We look among 16 crystals of space group F-43m for a formation energy of -3.10 eV/atom, within 0.10 eV/atom. The formation energy is computed for a single candidate at a time, using PBEsol in ABINIT 10.8.3. The mean nearest-neighbour distance of every candidate is already known from earlier calculations. Here they are.

```
candidate   mean nearest-neighbour distance (Å)
RbKCrF6                                  2.0836
InAlSb2                                  2.7125
HfSiO4                                   1.6727
ZrSi5N8                                  1.8591
CuAgPdGe                                 2.6647
Si5GeN8                                  1.8340
TaNb2W                                   2.8043
BaSrHfNbO6                               2.1966
SrCaHfGeO6                               2.0731
LiMgPdSn                                 2.7851
Ti2TaW                                   2.7703
TiAlWMo                                  2.7081
Li2ZnAl                                  2.6588
NbWMo2                                   2.7432
CsRbAl2Cl6                               2.6515
AlCuWMo                                  2.6544
```

A rule of thumb guides the next pick. In earlier results for crystals of space group F-43m, those with a larger mean nearest-neighbour distance mostly have a higher formation energy. The first candidate is TaNb2W. Its formation energy comes out at -0.04 eV/atom. That is too high. So the next crystal should have a smaller mean nearest-neighbour distance. We pick Si5GeN8, with 1.8340 Å. It gives -1.04 eV/atom. To bring the value down, we need a smaller mean nearest-neighbour distance. HfSiO4 has 1.6727 Å and gives -3.09 eV/atom. This is the crystal the search was looking for.